The task is to find the share of Co replaced by In that brings the band gap of NaCoO2 (R-3m) to 0.816 eV. A deviation of up to 0.020 eV is accepted. We use PBEsol in GPAW. The available settings are 0, 33.3, 66.7 and 100 %. No others can be used.

First, a run at 100 %. It gives 2.031 eV. The search started from an extreme setting. That run gave a value that was too high. All remaining settings therefore lie on one side. The next choice was 33.3 %, which gave 0.890 eV. The step helped but was too small. Going on to 0 % gives 0.830 eV. The value falls within the tolerance. The search took three runs in all.